Among 15 crystals of space group P3m1, the one with a maximum zone-centre phonon frequency without LO shift of 157 cm⁻¹, within 20 cm⁻¹, was sought. The maximum zone-centre phonon frequency without LO shift was calculated for one candidate at a time with SevenNet-0 in SevenNet. The following table gives the bulk modulus of the candidates, taken from earlier calculations.

| candidate | bulk modulus (GPa) |
|---|---|
| MgZn5Cd2Te8 | 40.0 |
| Zn2TeSe | 45.9 |
| GaIn2Sb3 | 36.8 |
| Nb2WCN2 | 268.2 |
| MgZn5Cd2Se8 | 50.8 |
| Al3GaSb2As2 | 52.1 |
| InNi2AuBi | 94.9 |
| ZnIn6SiN8 | 124.7 |
| In3TlN4 | 106.0 |
| Pb6TeSe5 | 27.4 |
| Zr4Hf2P5C | 140.2 |
| AlCoAg | 130.5 |
| AlCuAg | 106.3 |
| MgCd2CoO4 | 96.7 |
| TiNbCN | 257.7 |

The selection was guided by earlier results for crystals of space group P3m1, in which a higher bulk modulus is mostly accompanied by a higher maximum zone-centre phonon frequency without LO shift.

First, AlCuAg was calculated, yielding a maximum zone-centre phonon frequency without LO shift of 321 cm⁻¹.

A crystal with a lower bulk modulus was needed after this high value, and MgZn5Cd2Te8, at 40.0 GPa, was calculated, giving 262 cm⁻¹.

The target having been exceeded, Pb6TeSe5 was chosen for its lower bulk modulus of 27.4 GPa. Its calculation gave 131 cm⁻¹.

A crystal with a higher bulk modulus was needed after this low value, and GaIn2Sb3, at 36.8 GPa, was calculated, giving 167 cm⁻¹.

This crystal is thus the one that was looked for, and no further candidates were calculated.